Among 12 crystals of space group P3m1 that contain tin, one with a basal-plane Drude plasma energy of 6.8 eV within 0.1 eV is searched for. Each candidate is calculated in turn with PBE using VASP. The table below lists the volume per atom of every candidate, as obtained in earlier calculations.

| candidate | volume per atom (Å³) |
|---|---|
| InAuPd3Sn | 17.6 |
| Ag2AuSn | 20.1 |
| CuAuSnBi | 23.0 |
| HfTiSnN3 | 13.6 |
| NiAuSnSb | 20.5 |
| CoCuSnBi | 19.3 |
| InNiAuSn | 20.2 |
| CuAuSnSb | 21.8 |
| AuPd3SnBi | 19.0 |
| CuAuPd3Sn | 16.2 |
| NiCuSn3 | 20.8 |
| NiAuSnBi | 21.8 |

In choosing among the candidates, use is made of the observation that, for crystals of space group P3m1 that contain tin, a larger volume per atom mostly goes with a higher basal-plane Drude plasma energy.

A basal-plane Drude plasma energy of 8.5 eV is obtained for Ag2AuSn, the first candidate. This is too high, so a crystal with a smaller volume per atom is taken next: CuAuPd3Sn, with 16.2 Å³. It gives 6.0 eV. A straight line through the last two results puts the target at a volume per atom of about 17.4 Å³. InAuPd3Sn comes nearest among those left (17.6 Å³) and gives 6.8 eV. This matches 6.8 eV within the tolerance, so the search is concluded with this crystal.